We have 11 crystals of four elements, and we want the one whose elastic constant C11 comes to 51 GPa, give or take 10 GPa. Each candidate gets its own SevenNet-0+D3(BJ) calculation in SevenNet.

We start from what earlier calculations tell us about the formation energy of each candidate:

<table>
<tr><th>candidate</th><th>formation energy (eV/atom)</th></tr>
<tr><td>MgZnIn4O8 (F-43m)</td><td>-1.79</td></tr>
<tr><td>YScAl2O6 (P-3m1)</td><td>-3.35</td></tr>
<tr><td>Sr2TaInO6 (P4/mmm)</td><td>-2.72</td></tr>
<tr><td>Mg2Zn3Cd2Se7 (R3m)</td><td>-0.79</td></tr>
<tr><td>RbKSn2O3 (R-3m)</td><td>-1.54</td></tr>
<tr><td>KLaSn2O6 (P4/mmm)</td><td>-2.26</td></tr>
<tr><td>Mg2Zn3Cd2Te7 (R3m)</td><td>-0.50</td></tr>
<tr><td>KLiTa2O6 (R3)</td><td>-2.72</td></tr>
<tr><td>BaTaNO2 (P4mm)</td><td>-2.45</td></tr>
<tr><td>Mg2Zn3Cd2S7 (R3m)</td><td>-0.97</td></tr>
<tr><td>NaBiAsBr (R3m)</td><td>-0.77</td></tr>
</table>

We can use a trend from earlier results: among crystals of four elements, when the formation energy goes up, the elastic constant C11 mostly goes down. So when the elastic constant C11 should be lower, we pick a candidate whose formation energy is higher. We start with RbKSn2O3, and its elastic constant C11 comes out as 68 GPa. Too high. Mg2Zn3Cd2S7, whose formation energy is -0.97 eV/atom, is higher in formation energy and gives 98 GPa. Mg2Zn3Cd2S7 doesn't follow the rule of thumb, since its result lies further from the target. So there is more to it than the formation energy. To lower the result, we selected NaBiAsBr, whose formation energy of -0.77 eV/atom was higher, and obtained 48 GPa. This is the one, so we stop the search here.